## Finding the pressure at which Au (fcc) attains a chosen mean nearest-neighbour distance

Using PET-OMAD-S in UPET, I searched for the pressure at which the calculated mean nearest-neighbour distance of Au (fcc) equals 2.866 Å to within 0.003 Å. Calculations can be carried out only at the following settings: 0, 3, 6 and 12 GPa.

The initial calculation at 0 GPa resulted in 2.883 Å. The value obtained so far was too high. Since pressure usually brings the atoms closer together, I chose 3 GPa as the next setting, which gave 2.865 Å. The result agrees with the target within the tolerance, and the search was complete after two runs. From the runs performed, I estimate that exactly 2.866 Å corresponds to about 2.83 GPa.